Among 11 films that contain titanium, one with a density of states near the Fermi level of 1.3 states/eV per atom, within 0.1 states/eV per atom, is sought. The density of states near the Fermi level is calculated for one candidate after another with PBEsol in Quantum ESPRESSO.

For each candidate, the mean nearest-neighbour distance from earlier calculations is shown in the table.

| candidate | crystal structure | film | mean nearest-neighbour distance (Å) |
|---|---|---|---|
| TiPdGe(10-10) | P-62m | 3.8 Å | 2.5400 |
| TiCuO2(11-20) | R-3m | 4.4 Å | 1.8738 |
| TiAu4(100) | I4/m | 6.5 Å | 2.7514 |
| TiVSi4(010) | Amm2 | 5.2 Å | 2.4646 |
| Ti2InN3(10-10) | P-3m1 | 8.0 Å | 1.9304 |
| Ti2CN(100) | Pmmn | 4.5 Å | 2.0621 |
| Zr3Ti2(0001) | – | 13 Å, Ti at the surface | 2.9411 |
| ZrTiN2(11-20) | R-3m | 7.8 Å | 2.0567 |
| HfTi2V2N5(001) | Immm | 7.5 Å | 1.9920 |
| TiTa(010) | Cmmm | 9.2 Å | 2.7015 |
| TiRh2W(110) | P4/mmm | 7.9 Å | 2.5573 |

For films that contain titanium, a larger mean nearest-neighbour distance has mostly been found together with a higher density of states near the Fermi level. The next candidate is chosen on this basis.

1. A density of states near the Fermi level of 0.7 states/eV per atom is obtained for the first candidate, TiVSi4(010).
2. The value lies below the target. The next candidate, Zr3Ti2(0001), has a larger mean nearest-neighbour distance (2.9411 Å) and yields 1.4 states/eV per atom.

This crystal matches the target of 1.3 states/eV per atom, and the search is stopped.